**Control of the mean nearest-neighbour distance of Zn2TeSe (P-4m2) by share of Se replaced by S**

Using LAMMPS 22 Jul 2025 with Stillinger-Weber, we search for the share of Se replaced by S that brings the mean nearest-neighbour distance of Zn2TeSe (P-4m2) to 2.4552 Å within 0.0010 Å. The accessible settings are restricted to 0, 25, 50, 75 and 100 %.

A first calculation at 0 % yields 2.5212 Å. The opening run at an extreme setting came out too high, which leaves settings on one side only. At 50 %, the value is 2.4673 Å.

Continuing beyond the last setting to 75 % gives 2.4582 Å. The last step did not go far enough. The next run, at 100 %, gives 2.4558 Å. This is within tolerance of the target, and no further runs are needed.